# Setting the volume per atom of Sc2AlIn3N6 (C2/m) by variation of share of In replaced by Ga

For Sc2AlIn3N6 (C2/m), the share of In replaced by Ga is varied until the volume per atom comes to 10.13 Å³ within 0.08 Å³. Method: LDA, program: Quantum ESPRESSO 7.5. Only the settings 0, 33.3, 66.7 and 100 % are available for calculation.

Starting at 0 %, a value of 11.10 Å³ is found. The first run was made at an end of the available range and gave a value that was too high, so only settings on one side remain. 33.3 % was run next and gave 10.65 Å³.

The linear estimate is about 72 %. Nearest setting: 66.7 %. Result: 10.13 Å³. This is within the tolerance, and the search ends.